## Target minimum direct gap search across crystals of space group C2

Which of 8 crystals of space group C2 reaches a minimum direct gap of 0.963 eV, within 0.100 eV? We compute candidates one by one using PBEsol in GPAW.

Earlier calculations supply the mean nearest-neighbour distance of the candidates. They appear in the following table.

```
candidate	mean nearest-neighbour distance (Å)
GeC3O8	1.41
CdPb2Te3	2.98
V2ZnO6	1.73
Ta2ZnO6	1.88
YScSi2O7	1.74
CdHg2Se3	2.55
Ga2Cu2TeS3	2.32
BaLaBiH8	2.28
```

The choice follows a trend from earlier results: in crystals of space group C2, the mean nearest-neighbour distance and minimum direct gap mostly move in opposite directions, so a larger mean nearest-neighbour distance points to a smaller minimum direct gap. Starting candidate YScSi2O7. Result: 4.950 eV. The result lies above the target. Next is CdPb2Te3, whose mean nearest-neighbour distance is larger (2.98 Å), and it yields 0.957 eV. That matches 0.963 eV, and the search ends with this crystal after two runs.